The aim is to find the pressure at which the change in volume per atom of La2ScAlO6 (P4/mmm) equals −3.8 % to within 0.2 %. I use SevenNet-l3i5 calculations carried out with SevenNet. Only the settings 2.5, 5, 7.5 and 10 GPa could be computed, so the answer has to be chosen from among them.

At 5 GPa, the first calculation yields −2.6 %. The value lies above the target. With only one point I cannot tell the direction, so I try 2.5 GPa next and obtain −1.4 %.

A linear estimate from the last two points gives about 7.5 GPa. I therefore run at 7.5 GPa, the nearest available setting, and get −3.8 %. The result agrees with −3.8 % within the tolerance, which concluded the search. In total I made three runs.